# Solution sheet: formation energy of crystals that contain germanium

The candidates are 15 crystals that contain germanium. The goal is a formation energy of -0.876 eV/atom, within 0.070 eV/atom. We calculate the formation energy of one candidate after another, with PBE+U in VASP. For every candidate, the mean atomic mass is already available:

```json
[
  {"candidate": "Eu3CoSi2Ge", "structure": "C2/m", "mean atomic mass (u)": 91.9},
  {"candidate": "CaMn3Ge4O12", "structure": "Im-3", "mean atomic mass (u)": 34.4},
  {"candidate": "V4GeO7", "structure": "P6_3", "mean atomic mass (u)": 32.4},
  {"candidate": "MnCo3Ge2O8", "structure": "Imma", "mean atomic mass (u)": 36.1},
  {"candidate": "Ba2Eu3Ge7", "structure": "P-62m", "mean atomic mass (u)": 103.2},
  {"candidate": "GdErIr2Ge4", "structure": "Immm", "mean atomic mass (u)": 124.9},
  {"candidate": "Gd2GeAs2", "structure": "Ibam", "mean atomic mass (u)": 107.4},
  {"candidate": "Rb6FeGe2O8", "structure": "P-1", "mean atomic mass (u)": 49.5},
  {"candidate": "BaMnGe2O7", "structure": "Cmcm", "mean atomic mass (u)": 40.9},
  {"candidate": "Cr2Ge4Pb3O14", "structure": "P1", "mean atomic mass (u)": 53.9},
  {"candidate": "Ca4EuZn5Ge5", "structure": "P3m1", "mean atomic mass (u)": 66.8},
  {"candidate": "VCuGeO4", "structure": "Cmcm", "mean atomic mass (u)": 35.9},
  {"candidate": "Rb2Mn3Ge5O14", "structure": "P1", "mean atomic mass (u)": 38.5},
  {"candidate": "LiCoGe2O6", "structure": "C2/c", "mean atomic mass (u)": 30.7},
  {"candidate": "ScVGe2O7", "structure": "Cmme", "mean atomic mass (u)": 32.1}
]
```

For crystals that contain germanium, those with a higher mean atomic mass mostly have a higher formation energy. This guides the choice.

First candidate: GdErIr2Ge4. Result: -0.766 eV/atom.

That is too high. So a crystal with a lower mean atomic mass is next: Gd2GeAs2, with 107.4 u. It gives -0.835 eV/atom.

This crystal matches the target. The search ends.